Which share of Os replaced by Ni brings AlOs (CsCl type) to the wanted Young's modulus?

At which share of Os replaced by Ni does the Young's modulus of AlOs (CsCl type) come to 162 GPa, within 6 GPa? We run PET-OMAD-S calculations in UPET 0.3.1 to find out. We restrict the search to 0, 25, 50, 75 and 100 %, since the setup allows runs at these settings only.

The first result is 279 GPa, at 50 %. This is too high, and one run does not show which way to go, so we make a second run at 100 %. It gives 163 GPa. This is within the tolerance, so the search ends.